### Adjusting the biaxial strain in the (110) plane to reach a required density of CsCl (CsCl type)

The question is at which biaxial strain in the (110) plane the density of CsCl (CsCl type) reaches 4.541 g/cm³, within 0.010 g/cm³. This is answered by calculations with LDA in VASP. Only a fixed set of settings can be used for the runs, namely -4.5, -3, -1.5 and 0 %.

The first run, at 0 %, gives 4.451 g/cm³. The value so far is too low. Since stretching a crystal usually lowers its density, the next run uses −3 %, which gives 4.632 g/cm³. From a straight line through the two most recent results, the target should be met near −1.5 %. The run was made at −1.5 %, the nearest possible setting, giving 4.539 g/cm³. With this, the tolerance is satisfied and the search was stopped.

A summary of all runs, in the order of execution, is given here.

```
strain (%)  density (g/cm³)
0                     4.451
−3                    4.632
−1.5                  4.539
```